Identifying a crystal with a specified elastic constant C11 among crystals of space group R-3m that contain chlorine

A search was undertaken among 10 crystals of space group R-3m that contain chlorine for an elastic constant C11 of 26 GPa, within 1 GPa. Candidates are treated individually, with PBE in VASP. The volume per atom of each candidate is known from earlier calculations and is listed below.

```
candidate  volume per atom (Å³)
CsNaCl2                    32.4
Cs2Rb2PCl                  48.5
Li4BrCl3                   18.0
CsK3Cl4                    35.2
Na3Ag2Cl5                  22.6
CsRbCl2                    40.9
Na2HCl                     19.0
NaAgCl2                    22.6
Cs2ClF                     35.7
RbLaCl4                    32.6
```

The choice among the candidates draws on earlier results for crystals of space group R-3m that contain chlorine, in which those with a larger volume per atom mostly have a lower elastic constant C11.

The first candidate is Cs2Rb2PCl, whose elastic constant C11 comes out as 17 GPa. As the value is too low, the search moved to a smaller volume per atom, taking CsRbCl2 (40.9 Å³). The outcome was 22 GPa. A linear estimate from the last two results suggests a volume per atom of roughly 34.8 Å³. The closest remaining candidate is CsK3Cl4, with 35.2 Å³, whose calculation yielded 26 GPa. This identifies the crystal sought, and no further candidates need to be examined.